Calculations with SevenNet-0 in SevenNet 0.13.0 are used to find the biaxial strain in the (001) plane at which Hf2Pd (I4/mmm) has a density of 13.137 g/cm³. A deviation of up to 0.007 g/cm³ is accepted. A run can be set up at -1, -0.5, 0, +0.5 and +1 %, but not at any other setting.

The first run, at -1 %, gives 13.170 g/cm³. So far the result is too high. It is known that stretching a crystal usually lowers its density. This points to 0 % as the next setting, which gives 13.107 g/cm³. A straight line through the last two runs reaches the target at about -0.48 %. The nearest available setting is -0.5 %, which gives 13.140 g/cm³. The target is met at -0.5 %, where the value is 13.140 g/cm³. The search needed three runs.

For reference, the runs described so far are listed below in their original order.

| strain (%) | density (g/cm³) |
|---|---|
| -1 | 13.170 |
| 0 | 13.107 |
| -0.5 | 13.140 |